Using VASP with r2SCAN, candidates among 9 crystals that contain gallium are calculated one by one until one has an elastic constant C13 of 60.0 GPa, within 3.0 GPa. Each candidate already has a calculated formation energy. These are:

| candidate | formation energy (eV/atom) |
|---|---|
| Ga3As2P (I-4m2) | -0.4700 |
| V2Ga (I4/mmm) | -0.2470 |
| Al2GaInSb4 (P-4m2) | -0.2353 |
| Ga3SbAs2 (I-4m2) | -0.3500 |
| YScGaN3 (P3m1) | -1.3886 |
| GaInP2 (R3m) | -0.4047 |
| Ga3AsP2 (I-4m2) | -0.4934 |
| Al3GaH12 (R-3m) | 0.0169 |
| AlGaInSb3 (P3m1) | -0.2242 |

Choice of candidate uses a trend from earlier results: among crystals that contain gallium, those with a higher formation energy mostly have a lower elastic constant C13.

First candidate: GaInP2, with an elastic constant C13 of 39.1 GPa.

The result is below target. Next comes Ga3AsP2, whose formation energy is lower at -0.4934 eV/atom, and it gives 57.9 GPa.

Match found. The search ends with this crystal.